We ask at which pressure the density of ThAu2 (P6/mmm) reaches 15.585 g/cm³, within 0.030 g/cm³, and answer this with SevenNet-0 calculations in SevenNet. Runs are available at 0, 1.5, 3, 4.5 and 6 GPa and at no other settings.

A first run at 0 GPa returns 15.205 g/cm³. The value so far is too low. Since pressure raises the density, the next run moved to 1.5 GPa, which gave 15.396 g/cm³. The linear estimate based on the last two runs is about 3.0 GPa. Running at 3 GPa, the nearest setting on offer, gives 15.573 g/cm³. This is within the tolerance of the target value, so the search ends here after three runs.